The task is to find, among 11 crystals of three elements, a crystal whose band gap is 3.03 eV to within 0.20 eV. Candidates are computed one by one with HSE06 in the unnamed code. The geometries used here come from an earlier relaxation with r2SCAN. For each candidate the mean atomic mass is known in advance, as shown in the following table.

| candidate | mean atomic mass (u) |
|---|---|
| GaRu3Ge2 (P6/mmm) | 86.4 |
| MgAl2O4 (spinel) | 20.3 |
| AlGaCo2 (Heusler) | 53.6 |
| CsNbO3 (P4mm) | 54.8 |
| ZnCdO2 (R-3m) | 52.4 |
| CuAsS2 (Pnma) | 50.6 |
| Zn2CdO3 (Imm2) | 48.5 |
| CaMg5N4 (C2) | 21.8 |
| Sr3Zr2O7 (I4/mmm) | 46.4 |
| Sr2Nb2O7 (C2/m) | 43.0 |
| Ga2CoO4 (spinel) | 37.5 |

The choice is guided by what earlier results show for crystals of three elements, namely that a higher mean atomic mass mostly comes with a smaller band gap.

We calculate GaRu3Ge2 first and obtain 0.00 eV. The value is below the target, so we turn to a crystal with a lower mean atomic mass. For CsNbO3, at 54.8 u, the result is 3.03 eV. This result is within the tolerance of the target value, so the search stops, having needed two runs.